Biaxial strain in the (001) plane as a route to a target band gap in Si2GeO6 (C2)

Which biaxial strain in the (001) plane gives Si2GeO6 (C2) a band gap of 5.592 eV, within 0.004 eV, is determined here by calculations with r2SCAN in GPAW 26.7.0. Runs could be performed at -1, -0.5, 0, +0.5 and +1 % and at no other settings.

To begin with, a run at +0.5 % gives 5.572 eV. Too low as it stands, the result leaves the direction open, so the next run is placed at +1 %. It gives 5.551 eV. On a straight line through the two latest results, the target falls at about +0.02 %, and the run at 0 %, the nearest available setting, gives 5.592 eV. The result falls within the tolerance, which concluded the search.